This search looks for the pressure that gives GeSiC2 (R3m) a volume per atom of 11.675 Å³, within 0.050 Å³. All runs use PBE+D3(BJ) in CP2K. The choice is limited to 0, 1.5, 3 and 4.5 GPa. Runs at other settings are not possible.

First setting 0 GPa. The value comes out as 15.535 Å³. The value so far is too high. It is known that pressure lowers the volume per atom. So the next setting is 1.5 GPa. It gives 11.798 Å³.

Not far enough yet. Going on to 3 GPa gives 11.653 Å³. The target was 11.675 Å³. This result is within the tolerance. No further runs are needed.

All runs are listed below in the order they were made.

| pressure (GPa) | volume per atom (Å³) |
|---|---|
| 0 | 15.535 |
| 1.5 | 11.798 |
| 3 | 11.653 |